## Locating a crystal with a given density among crystals that contain zinc

Using PET-MAD-S 1.6 in UPET 0.3.1, we calculate the density of 12 crystals that contain zinc one at a time until one comes to 4.233 g/cm³, within 0.200 g/cm³. The candidates and their known mean atomic masses are as follows.

```
candidate,mean atomic mass (u)
LuZn3As2P (P-6m2),78.8
KZnP (P-6m2),45.2
Ti3TaZn2Si2 (Cmme),63.9
Zn2Bi (I4_1/amd),113.2
Mg3ZnSi2Sn2N8 (C2),34.0
MgZnO2 (P-4m2),30.4
ZnGa8Pt (C222),81.8
Zn5SnTeSe5 (P3m1),80.7
ZnCdTeSe (Cm),96.1
Zn2GaCuS4 (I-42m),49.0
ZnCd (Fd-3m),88.9
HgZnTe2 (P-4m2),130.3
```

Among crystals that contain zinc, a higher mean atomic mass has mostly gone together with a higher density in earlier results, and we use this to choose. We calculate LuZn3As2P first and obtain 5.287 g/cm³. That is too high, so next we take a crystal with a lower mean atomic mass: Ti3TaZn2Si2, whose mean atomic mass is 63.9 u. It gives 7.109 g/cm³. Contrary to the rule of thumb, Ti3TaZn2Si2 takes us further from the target. The mean atomic mass is clearly not the only factor, and the search goes on. To bring the value down, we pick MgZnO2, whose mean atomic mass of 30.4 u is lower. This yields 4.275 g/cm³. Since the result lies within the tolerance, this is the crystal sought and no further candidates need checking.